Which of 14 crystals of space group P1 has a band gap of 1.4 eV, within 0.2 eV? The band gap is calculated with PBEsol in Quantum ESPRESSO 7.5 for one candidate at a time. The volume per atom of each candidate is known from earlier calculations:

```
candidate    volume per atom (Å³)
AlIn4SbAsP3                  26.3
TaNbTe5Se3                   26.2
Ge3Se4O2                     22.5
SiGe2CN4O2                   11.1
PtSn3P2                      22.5
GeCO4                        12.4
YZn2InSi2N6                  12.0
Hg2GeSnSb3P                  30.1
SiCO4                        11.9
CsAlSiO4                     16.3
AlIn4SbAs3P                  27.5
TeSe5                        25.2
Zr2HfSi3N8                   11.6
Mg2Zn5CdO8                   12.3
```

Guide for the choice: in earlier results on crystals of space group P1, those with a larger volume per atom mostly had a smaller band gap.

1. Starting with YZn2InSi2N6, the calculation gives 1.9 eV.
2. Too high. Next is GeCO4, with the larger volume per atom of 12.4 Å³, giving 4.1 eV.
3. Against the rule of thumb, GeCO4 lies further from the target. So volume per atom does not decide alone. The search goes on. A candidate with a larger volume per atom should bring the value down. The next one is Ge3Se4O2, whose volume per atom is 22.5 Å³, and it gives 1.3 eV.

With a target of 1.4 eV, this crystal meets the criterion, and no further crystals are needed.